Screening crystals that contain nitrogen for a target effective electron mass

This search covers 8 crystals that contain nitrogen. The target effective electron mass is 0.687 mₑ, with a tolerance of 0.020 mₑ. One candidate at a time is calculated with AM05, using VASP. The crystal structures had been relaxed beforehand with a different method, r2SCAN. Earlier calculations give the band gap of each candidate. The table lists them.

```json
[
  {"candidate": "SnH5CI3N2", "structure": "Amm2", "band gap (eV)": 0.8},
  {"candidate": "SiCN2", "structure": "Pmn2_1", "band gap (eV)": 1.5},
  {"candidate": "YSc4InN6", "structure": "Cm", "band gap (eV)": 0.5},
  {"candidate": "Si3Ge3N8", "structure": "C2", "band gap (eV)": 3.0},
  {"candidate": "Al2Ga4P3N3", "structure": "C222", "band gap (eV)": 1.0},
  {"candidate": "Ti2N2O", "structure": "Cmc2_1", "band gap (eV)": 2.1},
  {"candidate": "AlCdNO", "structure": "Pmc2_1", "band gap (eV)": 0.8},
  {"candidate": "YSc4GaN6", "structure": "Cm", "band gap (eV)": 0.4}
]
```

Earlier results for crystals that contain nitrogen show a pattern. Those with a larger band gap mostly have a larger effective electron mass. This guides our choice among them.

The search begins with Ti2N2O, which gives 0.931 mₑ. Since the result is too high, the next candidate has a smaller band gap. It is Al2Ga4P3N3, whose band gap is 1.0 eV. The calculation gives 0.164 mₑ. A linear estimate suggests a band gap of about 1.8 eV. No remaining candidate is closer to this than SiCN2, at 1.5 eV. The calculation gives 0.624 mₑ. The closest result of the search was 0.624 mₑ, found for SiCN2. By the guiding rule and the values obtained, the wanted band gap lies between 1.5 eV and 2.1 eV. None of the untried candidates reaches that range. The search ends at this point.